CP2K calculations with rev-vdW-DF2 guide the search. The target is a band gap of 0.68 eV for AlIn3N4 (C2/m), within 0.01 eV. We vary the strain along [001] under uniaxial stress. Before these calculations we relax all structures with PBEsol. We restrict the search to the settings we can compute, which are -1, 0, +1 and +2 %.

The first run, at 0 %, gives 0.65 eV. We fall short of the target. A second run at +1 % shows the direction. It gives 0.59 eV.

Wrong direction. We switch to −1 % on the other side and get 0.68 eV. This is close enough. We end the search here.

Read the table from top to bottom to follow the runs as they happened.

```
strain (%)  band gap (eV)
0                    0.65
1                    0.59
−1                   0.68
```